### Screening of crystals that contain aluminium for a target mean nearest-neighbour distance

Calculations with PBEsol in VASP 6.6.1 are used to find, among 13 crystals that contain aluminium, a crystal whose mean nearest-neighbour distance equals 1.93 Å to within 0.03 Å. Only one candidate is calculated at a time.

Known values of the mean atomic mass are collected for every candidate in the table below.

```json
[
  {"candidate": "Sc2AlFeO6 (R3)", "mean atomic mass (u)": 26.9},
  {"candidate": "Al4CuRh (I422)", "mean atomic mass (u)": 45.7},
  {"candidate": "Mg3AlSi8 (R-3m)", "mean atomic mass (u)": 27.0},
  {"candidate": "Sc3Al3WO12 (R3)", "mean atomic mass (u)": 31.1},
  {"candidate": "TiAl2Mo (Pmmm)", "mean atomic mass (u)": 49.4},
  {"candidate": "Al2GaSb2As5 (Cm)", "mean atomic mass (u)": 74.2},
  {"candidate": "AlGaSbP3 (Imm2)", "mean atomic mass (u)": 51.9},
  {"candidate": "AlIn4Sb3As2 (R3m)", "mean atomic mass (u)": 100.1},
  {"candidate": "Al7CoCu4 (Cmm2)", "mean atomic mass (u)": 41.8},
  {"candidate": "Zn3Al (P6_3/mmc)", "mean atomic mass (u)": 55.8},
  {"candidate": "Al4RhIr3 (Im-3m)", "mean atomic mass (u)": 98.4},
  {"candidate": "AlBiO3 (R32)", "mean atomic mass (u)": 56.8},
  {"candidate": "Al2CoCu (P2_1)", "mean atomic mass (u)": 44.1}
]
```

For crystals that contain aluminium, a higher mean atomic mass has been found in earlier results to go mostly with a larger mean nearest-neighbour distance, and the selection was guided accordingly. For Al2CoCu, the first candidate, the mean nearest-neighbour distance is calculated to be 2.39 Å. With the result above the target, Sc2AlFeO6 is selected next for its lower mean atomic mass of 26.9 u. This yields 1.94 Å. As this value lies within the tolerance of the target, the search among the crystals was concluded with this candidate.